**Picking one of the crystals that contain vanadium by its Young's modulus**

I looked for a crystal among 16 crystals that contain vanadium whose Young's modulus is 372.81 GPa to within 10.00 GPa, computing one at a time with PET-MAD-S 1.6 in UPET. Each candidate's volume per atom, from earlier calculations:

```
candidate          volume per atom (Å³)
Ti3VC2N2 (Cm)                       9.6
VInC2 (R3m)                        13.9
VAu3 (P4/mmm)                      16.6
LaLuV2O8 (I-4m2)                   13.9
Ta4V3C7 (R-3m)                     10.2
V2SiAs2S2 (P-6m2)                  17.8
VWSi2 (Pmmm)                       13.4
HfVSi2 (Pmmm)                      15.1
V6AlSiC4 (P-6m2)                   10.7
HfTi2VSi8 (C222)                   14.0
Ti2NbVN4 (Cmmm)                     9.6
Ti3V2CN4 (R3m)                      9.3
TaV3C4 (Pm-3m)                      9.6
Sc6VTe2 (P-62m)                    22.6
V2H (C222)                          9.7
Nb3VN5 (Cm)                        10.8
```

Among crystals that contain vanadium, those with a larger volume per atom have mostly had a lower Young's modulus in earlier results. That guides which candidate to try.

I started with V2SiAs2S2. Its Young's modulus comes out as 101.32 GPa.

As the value fell short of the target, V2H, whose volume per atom is smaller at 9.7 Å³, was calculated next and gave 88.44 GPa.

V2H breaks the rule of thumb and moves away from the target. The volume per atom isn't everything. As the value fell short of the target, Ti3V2CN4, whose volume per atom is smaller at 9.3 Å³, was calculated next and gave 381.00 GPa.

So this one matches 372.81 GPa, and the search ends here.